The task is to find the biaxial strain in the (001) plane at which Cu2ZnSnS4 (I-4) has a density of 4.47 g/cm³, to within 0.01 g/cm³. The calculations use HSE06 in the unnamed plane-wave code. The choice of settings is limited to 0, +1.2, +2.4 and +3.6 %.

The first run, at +3.6 %, gives 4.39 g/cm³. It is known that stretching a crystal usually lowers its density. The value so far is too low, so the next run uses +2.4 %, with a result of 4.43 g/cm³.

Fitting a straight line to the last two results puts the target near +1.2 %. The run at +1.2 %, the nearest setting, gives 4.47 g/cm³. The run at +1.2 % gives 4.47 g/cm³ and meets the target. In total the search needed three runs.